Searching crystals of space group I-4m2 that contain phosphorus for one with the wanted estimated Vickers hardness

I went looking among 12 crystals of space group I-4m2 that contain phosphorus for one with an estimated Vickers hardness of 7.0 GPa (tolerance 0.2 GPa), running VASP 6.6.1 with r2SCAN on one candidate after another.

I already had the bulk modulus of every candidate from previous calculations, listed below.

<table>
<tr><th>candidate</th><th>bulk modulus (GPa)</th></tr>
<tr><td>Al2BAsP2</td><td>100.2</td></tr>
<tr><td>GaB2PN2</td><td>215.7</td></tr>
<tr><td>Al3AsP2</td><td>86.2</td></tr>
<tr><td>In3AsP2</td><td>64.6</td></tr>
<tr><td>GaIn2As2P</td><td>65.3</td></tr>
<tr><td>AlIn4P5</td><td>72.3</td></tr>
<tr><td>Ga3As2P</td><td>75.6</td></tr>
<tr><td>Ga2BAsP2</td><td>100.1</td></tr>
<tr><td>In2BAsP2</td><td>81.1</td></tr>
<tr><td>In3As2P</td><td>61.1</td></tr>
<tr><td>Ga3AsP2</td><td>83.6</td></tr>
<tr><td>Al3P2N</td><td>114.8</td></tr>
</table>

Earlier results for crystals of space group I-4m2 that contain phosphorus show that those with a higher bulk modulus mostly have a higher estimated Vickers hardness, so I used that to guide my choice.

1. The first candidate was GaIn2As2P. Its estimated Vickers hardness is 5.4 GPa.
2. As the last result was too low, the search moved to a higher bulk modulus and took Ga3As2P (75.6 GPa), giving 7.7 GPa.
3. A straight line through the last two results puts the target at a bulk modulus of about 72.5 GPa. Of the crystals left, AlIn4P5 comes nearest (72.3 GPa), and it gave 5.7 GPa.

In short, the search is over and nothing matched. The rule behind the search, together with what I have seen so far, puts the wanted bulk modulus between 72.3 GPa and 75.6 GPa. Not one of the candidates left to try lies between those values. Across three runs, the closest I came was Ga3As2P, at 7.7 GPa.